## Finding the biaxial strain in the (0001) plane that gives ZnSiN2 (P3m1) a chosen band gap

Suppose we need the band gap of ZnSiN2 (P3m1) to be 0.60 eV, to within 0.02 eV. At which biaxial strain in the (0001) plane does that happen? Calculations with PBE+D3 in GPAW can tell us. For this question, the allowed settings are 0, +1.2, +2.4 and +3.6 %. A run at any other setting is not possible.

To begin, a run at +2.4 % yields 0.47 eV.
The value is too low. To learn which way to move, we need a second point, so we run at +3.6 % and get 0.35 eV.
From the last two runs, a linear estimate puts the target at roughly +1.1 %. We take +1.2 %, the nearest available setting, and obtain 0.59 eV.
We are now within the tolerance, which ends the search after three runs.